Locating the strain along [010] under uniaxial stress that yields a desired mean nearest-neighbour distance for ZrNbNi2 (Pm)

This section locates the strain along [010] under uniaxial stress at which the calculated mean nearest-neighbour distance of ZrNbNi2 (Pm) equals 2.5417 Å, within 0.0020 Å. All runs use PET-OMAD-S in UPET. No setting other than -3.6, -2.4, -1.2 and 0 % can be sampled.

At 0 %, the initial calculation yields 2.5646 Å. -1.2 % is chosen next because the value is too high and stretching a crystal usually moves its atoms apart. This run gives 2.5528 Å.

Drawing a straight line through the last two results points to about -2.3 %. The run at -2.4 %, closest to this, gives 2.5407 Å. This value falls inside the tolerance, which concludes the search.

The runs, in the order carried out, are collected in the following table.

| strain (%) | mean nearest-neighbour distance (Å) |
|---|---|
| 0 | 2.5646 |
| -1.2 | 2.5528 |
| -2.4 | 2.5407 |